Tuning the film height of NbWTe4 (single layer) by changing the biaxial strain in its plane

For NbWTe4 (single layer), we looked for the biaxial strain in its plane at which the film height was 3.66 Å, give or take 0.01 Å. We ran r2SCAN in the unnamed code at one setting after another. We could only run calculations at -1.5, 0, +1.5 and +3 %, so we limited the search to these settings.

We started at 0 % and got 3.78 Å.

The result was too high. With only one point we could not know which way to go, so a second run at +1.5 % followed. It gave 3.72 Å.

Using a linear estimate from the last two runs, we expected the target at about +3.0 %. The run at +3 %, the nearest available setting, gave 3.66 Å.

This met the target of 3.66 Å within the tolerance, so we stopped.